**Picking a crystal by its change in volume per atom: a look at point defects in crystals that contain gallium**

We are looking for a crystal with a change in volume per atom of 2.00 %, within 0.05 %, among 11 point defects in crystals that contain gallium. The change in volume per atom of each candidate is calculated with GFN1-xTB in tblite, one by one. Earlier calculations already give the distance to the site's neighbours of each candidate, as listed below.

```
candidate,crystal structure,defect,mean distance to neighbours (Å)
Ga5InAs5P,P3m1,"S-doped, cell of 36 atoms",2.4812
Al3Ga2AsP4,R3m,"Zn-doped, cell of 30 atoms",2.5450
GaAs,zinc blende,"Ge-doped, cell of 32 atoms",2.6051
Al5GaAs2P4,P3m1,"Pb-doped, cell of 48 atoms",2.7220
Al4Ga2As3P3,P3m1,"Mg-doped, cell of 48 atoms",2.4960
Ga6BiAs5,Cm,"Ge-doped, cell of 36 atoms",2.4988
Al3Ga4As7,R3m,"Cd-doped, cell of 42 atoms",2.6797
Al5Ga2As7,C2,"Si-doped, cell of 28 atoms",2.3594
Ga6SbAs5,P3m1,"Si-doped, cell of 36 atoms",2.3879
Al2Ga2SbAs3,Pmm2,"Se-doped, cell of 32 atoms",2.5276
Ga2InAs2P,P3m1,5.56% Si,2.3132
```

Earlier results for point defects in crystals that contain gallium offer a useful guide: those with a larger distance to the site's neighbours mostly have a larger change in volume per atom as well.

Our first calculation, for Ge-doped GaAs, gives 0.69 %. That falls short of the target, which points to a larger distance to the site's neighbours. The choice is Pb-doped Al5GaAs2P4, with a distance to the site's neighbours of 2.7220 Å, and it comes out at 2.01 %. That settles it: this crystal is the one we were after.